We want the density of MgZnO2 (P-4m2) to be 4.37 g/cm³, give or take 0.01 g/cm³. The setting we change is the biaxial strain in the (100) plane. Each run is a PBEsol calculation in Quantum ESPRESSO. Keep the available settings in mind. They are -2, -1, 0, +1 and +2 %, and nothing in between.

Our first setting is 0 %. It gives 4.27 g/cm³. The last value was too low. Since stretching a crystal usually lowers its density, the right move is toward -1 %. The result there is 4.32 g/cm³. The linear estimate from the last two runs is about -2.0 %. The nearest setting is -2 %. There we get 4.37 g/cm³. That is within the tolerance, so the search stops here.